At which shear strain between [110] and [001] does Li2S (antifluorite) have a mean nearest-neighbour distance of 2.4222 Å, within 0.0020 Å? To find out, we run PET-OMAD-S calculations in UPET at several settings. Here the available settings are 0, +1.5, +3 and +4.5 %, and results exist for no others.

The first run, at 0 %, gives 2.4474 Å. We started at one end of the available settings, and the value there is too high. Only the settings on the opposite side can help, so the next run uses +1.5 % and yields 2.4350 Å.

A linear estimate based on the last two runs gives about +3.0 %. The nearest possible setting, +3 %, yields 2.4227 Å. With this result inside the tolerance, the search is finished.